**Thickness of a film with (100) faces required for a given electron affinity in BSbO4 (I-4)**

At which thickness of a film with (100) faces does the electron affinity of BSbO4 (I-4) reach 3.84 eV, within 0.02 eV? This is determined by calculations with rSCAN in VASP 6.6.1. The calculations used structures previously relaxed with r2SCAN. No settings other than 4.8, 7.2, 9.6 and 12 Å can be run.

At 7.2 Å, 3.61 eV is obtained.

This is too low. The direction is not known from one run, so a second run is made at 9.6 Å. It gives 3.84 eV.

The value is within the tolerance, and the search was stopped here, after two runs.